With PBEsol+DMFT in w2dynamics, the maximum instantaneous d-shell moment of 10 crystals that contain copper is calculated in turn to find one within 0.040 μB of 1.717 μB. All structures had first been relaxed, using r2SCAN. The calculations assume a paramagnet at 600 K. Earlier calculations give the maximum lasting d-shell moment of each candidate:

| candidate | structure | max. lasting moment of a d shell (μB) |
|---|---|---|
| BaCuO2 | P4/mmm | 0.098 |
| Cu3SbS4 | P1 | 0.019 |
| MnCu4HgGe2Te8 | Amm2 | 4.307 |
| TiAlCu | Imma | 0.542 |
| Hf2ZnCuO6 | R3 | 0.930 |
| TaCuRu2 | Heusler | 0.147 |
| BaSrCuO3 | Pmmm | 0.293 |
| Ba2CuO3 | Immm | 0.041 |
| CaCuO2 | P4/mmm | 0.218 |
| NiCu3Se2S2 | Cmm2 | 0.176 |

Among crystals that contain copper, a larger maximum lasting d-shell moment mostly goes with a larger maximum instantaneous d-shell moment, according to earlier results. The search uses this.

For TaCuRu2, the first candidate, the maximum instantaneous d-shell moment is 1.492 μB. That is too low, so a crystal with a larger maximum lasting d-shell moment comes next: TiAlCu, with 0.542 μB. It gives 1.722 μB. This is the crystal that was looked for, and the search ends.